### Searching crystals of two elements for a target band gap

The candidates are 13 crystals of two elements, and the target is a band gap of 2.09 eV, within 0.10 eV. Calculations with TPSS in VASP treat them one at a time. Before these calculations, the geometries were relaxed with PBE.

For all candidates, the mean atomic mass is available beforehand:

```
candidate          mean atomic mass (u)
SiO2 (P3_121)                      20.0
In2O3 (Pnma)                       55.5
ZnS (P6_3mc)                       48.7
SiGe (Cm)                          50.4
Sc2O3 (Pnma)                       27.6
NbFe2 (P6_3/mmc)                   68.2
LuAg2 (I4/mmm)                    130.2
Pt2Ru (CdI2 type)                 163.7
HfV3 (P4/mmm)                      82.8
ZrO2 (fluorite)                    41.1
SiS2 (I-42d)                       30.7
Ge3N4 (P31c)                       39.1
CoCu (P4/mmm)                      61.2
```

Earlier results for crystals of two elements show that those with a higher mean atomic mass mostly have a smaller band gap, and this guides the choice of candidates.

1. First, NbFe2 is calculated, giving a band gap of 0.00 eV.
2. With the result below the target, the search moves to a lower mean atomic mass and takes Sc2O3 (27.6 u), which gives 2.08 eV.

Sc2O3 meets the target with 2.08 eV, after two runs.